We look for the biaxial strain in the (001) plane that brings the band gap of MgO (rock salt) to 5.858 eV (tolerance 0.020 eV), using HSE03 in the unnamed code. A prior relaxation with PBE supplies the structures used here. Runs are possible only at -0.8, 0, +0.8 and +1.6 %.

A run at 0 % opens the search with 5.977 eV. The value is too high. To learn which way it moves, we run at +1.6 % as well and obtain 5.729 eV. A straight line through the last two runs reaches the target near +0.77 %. The nearest available setting is +0.8 %, which gives 5.854 eV. The result is close enough to the target of 5.858 eV. The search stops here.

Here are the runs, listed in the order in which they were carried out.

\begin{tabular}{lr}
\hline
strain (\%) & band gap (eV) \\
\hline
0 & 5.977 \\
1.6 & 5.729 \\
0.8 & 5.854 \\
\hline
\end{tabular}